Calculations with PBEsol in Quantum ESPRESSO 7.5 were run on one candidate at a time to find which of 10 crystals that contain zirconium had a formation energy of -0.6220 eV/atom, within 0.1000 eV/atom.

Each candidate is listed below with its mean atomic mass, which was known before the search.

```json
[
  {"candidate": "SrZrNbPbO6", "structure": "P2/m", "mean atomic mass (u)": 57.49},
  {"candidate": "ZrSi3Ge2N8", "structure": "R-3m", "mean atomic mass (u)": 30.91},
  {"candidate": "Mg4ZrTiO8", "structure": "C2/m", "mean atomic mass (u)": 26.02},
  {"candidate": "ZrPtPb3S7", "structure": "I4mm", "mean atomic mass (u)": 94.36},
  {"candidate": "Ca2ZrTiO6", "structure": "P4/mmm", "mean atomic mass (u)": 31.52},
  {"candidate": "ZrSi2N4", "structure": "Pm", "mean atomic mass (u)": 29.06},
  {"candidate": "ZrHf2GeSe8", "structure": "R3m", "mean atomic mass (u)": 96.05},
  {"candidate": "ZrVNi4", "structure": "C2/m", "mean atomic mass (u)": 62.82},
  {"candidate": "ZrSiTe", "structure": "P4/nmm", "mean atomic mass (u)": 82.30},
  {"candidate": "Zr2CoAuSn2", "structure": "R3m", "mean atomic mass (u)": 112.63}
]
```

Earlier results for crystals that contain zirconium showed that those with a higher mean atomic mass mostly had a higher formation energy. This guided the choice of candidates. The first calculation, for Ca2ZrTiO6, gave -3.1876 eV/atom. Since the last result fell short of the target, Zr2CoAuSn2 was tried next, as its mean atomic mass of 112.63 u was higher. It gave -0.6543 eV/atom. Its result lay close enough to the target of -0.6220 eV/atom, so this was the crystal that was looked for.